## Pd (fcc): density against pressure

We look for the pressure that brings the density of Pd (fcc) to 12.570 g/cm³. A deviation of 0.020 g/cm³ is allowed. The method is AM05, in Quantum ESPRESSO 7.5. The choice of setting is limited to 0, 2, 4, 6 and 8 GPa.

We begin at 0 GPa and get 12.129 g/cm³. The current value is too low. Physics tells us that pressure raises the density. This points to 2 GPa, which gives 12.246 g/cm³. A straight line through the last two runs reaches the target at about 7.5 GPa. The nearest available setting is 8 GPa. It gives 12.568 g/cm³. The result is close enough to 12.570 g/cm³. The search ends after three runs.